Sought: one of 11 crystals of space group R3m with a mean nearest-neighbour distance of 1.9721 Å, within 0.0200 Å. Candidates are calculated one at a time with MACE-MPA-0 in MACE 0.3.16. Each candidate is listed with its known mean atomic mass:

```
candidate  mean atomic mass (u)
RuSnAs2                      92
CaTiO3                       27
Ga7As6P                      69
TiSi6C7                      21
NbVCN                        42
AlInHgO4                     58
AlGa4As5                     68
MgHg4O5                      91
MgGa4CdO8                    39
HfAlWC                      100
AgSbS2                       73
```

The choice is guided by earlier results for crystals of space group R3m: a higher mean atomic mass usually comes with a larger mean nearest-neighbour distance.

The search starts with TiSi6C7, which gives 1.9045 Å. The result lies below the target, so MgGa4CdO8 is tried next, as its mean atomic mass is higher (39 u). It gives 1.9747 Å. The result is within the tolerance. This crystal is the one sought, found after two runs.